Objective: the share of Si replaced by Sn at which Si (diamond) has a maximum zone-centre vibration frequency of 314.4 cm⁻¹, to within 10.0 cm⁻¹. Method: PBEsol as implemented in VASP. Calculations are available only at the following settings: 0, 25, 50, 75 and 100 %.

The first setting, 25 %, yields 453.7 cm⁻¹. The value exceeds the target, and the direction of change is not yet known. A run at 50 % gives 343.1 cm⁻¹.

The target is not yet reached, though the direction is correct. At 75 % the result is 313.2 cm⁻¹. This meets the target of 314.4 cm⁻¹ within tolerance, and the search stops. The interpolated setting for exactly 314.4 cm⁻¹ is about 74.0 %.